At which strain along [1-100] under uniaxial stress does the volume per atom of MgZnCd2S4 (P3m1) reach 23.81 Å³, within 0.01 Å³? This is determined here through PET-OMat-S calculations in UPET. Results can be obtained at -1, 0, +1 and +2 %. Intermediate or additional settings are not available.

Starting at 0 %, the value obtained is 23.88 Å³.

At this stage the result is too high. It is known that stretching a crystal usually gives it more volume. The search therefore moves to -1 %, where the value is 23.80 Å³.

The target is thereby reached within the tolerance, which ends the search after a total of two runs.

Interpolation between the calculated points gives about -0.88 % for a value of exactly 23.81 Å³.